### The volume per atom of CrCuS2 (R3m) as a function of biaxial strain in the (0001) plane, with a search for a target value

At which biaxial strain in the (0001) plane does the volume per atom of CrCuS2 (R3m) reach 16.312 Å³, within 0.050 Å³? I answer this with MACE-MPA-0 calculations in MACE. The available settings are -2, -1, 0 and +1 %, and I have no runs between them.

The first run, at 0 %, gives 16.662 Å³. So far the result is too high, and stretching a crystal usually gives it more volume. I therefore tried -2 % next and got 16.204 Å³. The results at -2 % and 0 % bracket the target. At -1 %, between the two, I get 16.431 Å³. None of the available settings gives a result within the tolerance. The target of 16.312 Å³ sits between the values for -2 % and -1 %, which are neighbours. Of the two, -2 % is closer, at 16.204 Å³. Drawing a straight line between them, I estimate the target at about -1.5 %.

For reference, here are all of these runs in the order in which I carried them out.

| strain (%) | volume per atom (Å³) |
|---|---|
| 0 | 16.662 |
| -2 | 16.204 |
| -1 | 16.431 |